**The minimum direct gap of SiGeSnS6 (Cc) as a function of pressure: locating a target value**

Our question concerns SiGeSnS6 (Cc): which pressure yields a minimum direct gap of 3.53 eV within 0.01 eV? We proceed by running PBE0@PBE calculations in GPAW. Note for reference: the atomic positions and cells were relaxed with PBE before these calculations were run. Calculations are available only at 0, 1, 2 and 3 GPa, so the answer has to be one of these settings.

The search opens with a run at 3 GPa, which gives 3.42 eV.

Too low at the outermost setting: the remaining candidates all lie on one side. Moving to 2 GPa, we obtain 3.48 eV.

The linear estimate from the last two runs is about 1.2 GPa. The nearest setting we can use is 1 GPa, giving 3.53 eV.

We have thus reached 3.53 eV within the tolerance, and the search finishes here.

The complete sequence of runs is set out in the following table.

```
pressure (GPa)  minimum direct gap (eV)
3                                  3.42
2                                  3.48
1                                  3.53
```